For Pt2Si (I4/mmm), the pressure is sought at which the lattice parameter a equals 3.962 Å within a tolerance of 0.002 Å. The calculations use PET-OMat-S in UPET. At settings other than 0, 2, 4, 6 and 8 GPa, no runs could be done.

At 0 GPa, the first calculation yields 3.970 Å.

It is known that pressure usually shortens the lattice parameters. With the current value too high, the search therefore moves to 2 GPa, where the result is 3.961 Å. Since this value satisfies the tolerance, the search terminates after two runs.